# Locating the pressure that sets the mean nearest-neighbour distance of CsGaO2 (Fd-3m)

The question was at which pressure the mean nearest-neighbour distance of CsGaO2 (Fd-3m) comes to 2.1688 Å, within 0.0040 Å. We answered it with LDA calculations in GPAW 26.7.0. Runs can be performed at 0, 5, 10 and 15 GPa, and at no other setting.

The starting point was 5 GPa, which gave 2.2170 Å. So far the result is too high. It is known that pressure usually brings the atoms closer together. The search therefore moves to 10 GPa. There the value is 2.1902 Å. A linear estimate from the last two runs places the target near 14.0 GPa. We used the nearest available setting, 15 GPa, and obtained 2.1673 Å. This meets the tolerance. In total, the search required three runs.